## Biaxial strain in the (0001) plane as a control parameter for the density of TiGeO4 (P312)

Calculations with r2SCAN in VASP are used to locate the biaxial strain in the (0001) plane at which TiGeO4 (P312) has a density of 2.38 g/cm³, within 0.01 g/cm³. Calculations are available only at -1, -0.5, 0, +0.5 and +1 %.

At 0 %, the starting point, the value is 2.42 g/cm³. It is known that stretching a crystal usually lowers its density. Given a result that is too high, the search continued with +0.5 %, which gave 2.40 g/cm³. A straight line through the last two runs reaches the target at about +1.00 %. The nearest available setting is +1 %, which gives 2.38 g/cm³. This lies within the tolerance, and the search ends after three runs.